We want the volume per atom of Mo4Te6SeS (P3m1) to equal 23.668 Å³, within 0.010 Å³. The setting we vary is the strain along [11-20] under uniaxial stress. Each run is a rev-vdW-DF2 calculation in VASP 6.6.1. Keep in mind that only a few settings are available. They are 0, +0.75, +1.5 and +2.25 %.

First we try +1.5 %. We obtain 23.859 Å³.
The current value is too high. Here the physics helps, since stretching a crystal usually gives it more volume. The next setting is therefore +0.75 %. It gives 23.759 Å³.
A linear estimate from the last two runs points to about +0.07 %. We cannot use that exact value. The closest setting is 0 %, and it gives 23.669 Å³.
This is within the tolerance. So the search stops here.